### Strain along [001] under uniaxial stress as a route to a target volume per atom in Ni3PtSi2Ge2 (Pm)

Calculations with PET-OMat-S in UPET 0.3.1 serve to find the strain along [001] under uniaxial stress that brings the volume per atom of Ni3PtSi2Ge2 (Pm) to 13.657 Å³, to within 0.009 Å³. Calculations are available only at -4.5, -3, -1.5 and 0 %, so the answer must be chosen from these settings.

Starting at 0 % gives 13.777 Å³. The value so far is too high. Since stretching a crystal usually gives it more volume, the next run uses -1.5 %, which gives 13.715 Å³. A straight line through the last two runs reaches the target near -2.9 %. The nearest available setting, -3 %, gives 13.652 Å³. This agrees with the target of 13.657 Å³ within the tolerance, so the search ends after three runs.